I wanted to find the biaxial strain in the (001) plane at which ZrHfTi2O8 (C222) had a density of 5.42 g/cm³, to within 0.01 g/cm³, and ran PBEsol calculations in the unnamed code to find it. The calculations could only be run at -1.5, -0.75, 0, +0.75 and +1.5 %.

The first run, at +1.5 %, gave 5.32 g/cm³. With the result too low, I used the fact that stretching a crystal usually lowers its density to pick the side of the next step. +0.75 % gave 5.35 g/cm³. The last two runs, joined by a straight line, pointed to about −1.00 %. The closest setting I could use was −0.75 %, and it gave 5.42 g/cm³. With that run inside the tolerance, the search was complete after three runs.